# Tuning the electron affinity of SiGe (Pmma) through the thickness of a hydrogen-capped film with (100) faces

This page records a search for the thickness of a hydrogen-capped film with (100) faces that gives SiGe (Pmma) an electron affinity of 2.55 eV, within 0.03 eV. All runs were made with PBE in CP2K. Only the settings 4, 5.9, 7.9 and 9.9 Å can be used for the runs.

A first run at 7.9 Å gives 2.96 eV. The value is too high. Since the direction is not yet known, 4 Å is tried next, and 2.56 eV is obtained. The result lies close enough to the target, and no further runs are needed. In total, two runs were made.